**Screening crystals that contain selenium for a crystal with a given band gap**

We want to find, among 15 crystals that contain selenium, one whose band gap is 0.939 eV to within 0.070 eV. Each candidate is calculated in turn with OFR2 in VASP. We begin from the formation energy of each candidate, known from earlier calculations and shown in the table below.

| candidate | structure | formation energy (eV/atom) |
|---|---|---|
| GaCd2AgSe4 | I-42m | -0.57 |
| HgSe | rock salt | -0.13 |
| TlCd2AgSe4 | I-42m | -0.43 |
| InCd2AgSe4 | I-42m | -0.56 |
| Ba3CaRu2Se9 | P-3m1 | -1.03 |
| BeCu2GeTe2Se2 | C2 | -0.27 |
| Cd4Te3Se | Cm | -0.51 |
| Mg2Zn2CdSe5 | I-4m2 | -0.95 |
| BeCu2GeSe4 | I-4 | -0.41 |
| HgSe | wurtzite | -0.22 |
| Zn2HgSe3 | I2_12_12_1 | -0.44 |
| Ba5Se4S | Immm | -2.23 |
| BaW2Se6 | C2/m | -0.69 |
| Al2GaCd3As3Se3 | Cm | -0.56 |
| Cd6SeS5 | P3m1 | -0.72 |

Earlier results help here. Among crystals that contain selenium, those whose formation energy is higher mostly have a band gap that is smaller, and this guides the choice. For Mg2Zn2CdSe5, the first candidate, the result is 1.666 eV. The result is too high. Following the rule of thumb, we pick BeCu2GeSe4, which has a higher formation energy of -0.41 eV/atom, and obtain 0.435 eV. A linear estimate from the last two results suggests a formation energy near -0.63 eV/atom. The closest remaining candidate is BaW2Se6, at -0.69 eV/atom, which yields 0.549 eV. That falls short, so a crystal with a lower formation energy is next. For Cd6SeS5, with a formation energy of -0.72 eV/atom, we find 0.892 eV. This is the crystal that was sought, so the search ends here.